Calculations with PBEsol in GPAW were used to establish at which biaxial strain in the (001) plane the mean nearest-neighbour distance of Si2GeSn3N8 (C2) comes to 1.816 Å, with a tolerance of 0.001 Å. No settings other than -1.5, -0.75, 0, +0.75 and +1.5 % are accessible in the calculations.

At -1.5 %, the first calculation yielded 1.810 Å. Because stretching a crystal usually moves its atoms apart, a result that is too low indicates on which side the next setting lies. 0 % was therefore run, giving 1.816 Å. This is within the tolerance of the target, and the search was ended after two runs.